Which biaxial strain in the (110) plane gives B4SbP3 (P-43m) a volume per atom of 13.736 Å³, within 0.030 Å³? Calculations with GFN1-xTB in tblite 0.8.0 settle this. The workflow accepts only 0, +1, +2 and +3 % as settings, so the answer has to come from this list.

We start at 0 % and get 13.063 Å³.

With the value too low, we turn to +1 %, because stretching a crystal usually gives it more volume. This run gives 13.274 Å³.

A straight line through the last two runs reaches the target at about +3.2 %. The nearest available setting is +3 %, which gives 13.717 Å³.

This lies within the tolerance, so the search stops here after three runs.